Target: a volume per atom of 30.84 Å³, within 0.06 Å³, for BiSbSe2I2 (Pmn2_1). Setting varied: biaxial strain in the (010) plane. Method: PBE+D3(BJ) in VASP. Only the settings -2.25, -1.5, -0.75 and 0 % can be computed.

The search starts at 0 %, which gives 31.33 Å³. It is known that stretching a crystal usually gives it more volume. The value so far is too high, so the search continues with -0.75 %, which yields 31.03 Å³. A straight line through the two latest results meets the target near -1.23 %, so the next run uses -1.5 % and gives 30.73 Å³. Between -1.5 % and -0.75 % the result crosses 30.84 Å³, yet neither setting falls within tolerance. The nearer of the two is -1.5 %, giving 30.73 Å³. Interpolating linearly between them gives about -1.23 % for the target.

The table gives every run from this text, in order of execution.

```
strain (%)  volume per atom (Å³)
0                          31.33
-0.75                      31.03
-1.5                       30.73
```